The target is a volume per atom of 23.36 Å³ for In4SbAsP2 (Pm), with a tolerance of 0.10 Å³. We vary the share of In replaced by Al and calculate each setting with PET-OMAD-S in UPET. Keep in mind that calculations can be run only at 0, 25, 62.5, 87.5 and 100 %, so the answer has to be one of these settings.

We start at 100 % and obtain 23.03 Å³.

Because the first run already sat at the end of the range and came out too low, every remaining setting lies on one side of it. We therefore continued with 87.5 % and obtained 23.64 Å³.

This search finds no suitable setting. The results for 87.5 % and 100 % lie on opposite sides of 23.36 Å³, and neither is within the tolerance. The nearer is 87.5 %, at 23.64 Å³. If the result changes linearly between them, the target corresponds to about 93 %.